For TaSiSnC (Pmm2), the pressure required for a lattice parameter b of 2.9914 Å within 0.0090 Å is located by successive PBEsol runs in SIESTA. Calculations are available only at the following settings: 0, 5, 10 and 20 GPa.

Starting at 20 GPa, the calculation returns 2.8567 Å.

The result so far is too low. Given that pressure usually shortens the lattice parameters, 5 GPa is chosen next and yields 2.9855 Å. As this is within tolerance of the target value, no further runs are needed.